At which pressure does the mean nearest-neighbour distance of SiGeO4 (P2_1) come to 1.6222 Å, within a tolerance of 0.0005 Å? This is established through calculations with r2SCAN using VASP. Only the settings 0, 2, 4 and 8 GPa are accessible to calculation.

A first calculation is carried out at 0 GPa and returns 1.6321 Å. The result so far is too high. The relation that pressure usually brings the atoms closer together determines the side on which the search continues, and the calculation at 4 GPa yields 1.6268 Å. A straight line through the last two runs reaches the target at about 7.5 GPa. The nearest available setting is 8 GPa, which gives 1.6222 Å. With this result the target of 1.6222 Å is met within the tolerance, and the search is complete.

The runs described above are listed in the following table in the order in which they were carried out.

\begin{tabular}{lr}
\hline
pressure (GPa) & mean nearest-neighbour distance (Å) \\
\hline
0 & 1.6321 \\
4 & 1.6268 \\
8 & 1.6222 \\
\hline
\end{tabular}